Which of 11 crystals of space group P3m1 that contain tellurium has a lattice parameter a of 4.613 Å, within 0.030 Å? We calculate the lattice parameter a with PBE+D3 in CP2K, one candidate at a time.

The table below lists the mean atomic mass of each candidate, which is already known.

```
candidate  mean atomic mass (u)
Al4TeSeS2                 47.33
Hg3TeSeS                 140.07
Zn2TeSe                   84.33
Zn4TeSe2S                 72.39
Cd3TeSeS                  95.98
HgPbTe2                  165.75
BiSbTe2                  146.48
CdPbTe2                  143.70
Sn3TeSeS4                 76.77
ZnCdTe2                  108.25
ZnPbTe2                  131.94
```

Among crystals of space group P3m1 that contain tellurium, earlier results show the lattice parameter a mostly rising with the mean atomic mass: a higher mean atomic mass usually means a larger lattice parameter a. This guides the search.

The first candidate is Cd3TeSeS, and its lattice parameter a comes out as 4.364 Å.

That is too low, so the next candidate should have a higher mean atomic mass: ZnPbTe2, with 131.94 u. It gives 4.382 Å.

The result is below the target. We therefore pick a crystal with a higher mean atomic mass, HgPbTe2 (165.75 u), and get 4.617 Å.

The result is within the tolerance, and this crystal is the one the search was after.